**Target mean nearest-neighbour distance for Sr3ZrHfTiO9 (Amm2): search over pressure**

For Sr3ZrHfTiO9 (Amm2), the pressure giving a mean nearest-neighbour distance of 2.11 Å within 0.01 Å is located by calculations with PET-OMat-S in UPET. Calculations are available only at the following settings: 0, 3, 6 and 12 GPa.

The search starts at 0 GPa, with a result of 2.15 Å. It is known that pressure usually brings the atoms closer together. As the value was too high, the search moved to 3 GPa, and the result was 2.14 Å. From a straight line through the two latest runs, the target lies at about 12.0 GPa. The nearest setting available is 12 GPa. It gives 2.11 Å. This is within the tolerance, and the search was stopped after three runs.

The runs described above are given in the table below in chronological order.

```
pressure (GPa),mean nearest-neighbour distance (Å)
0,2.15
3,2.14
12,2.11
```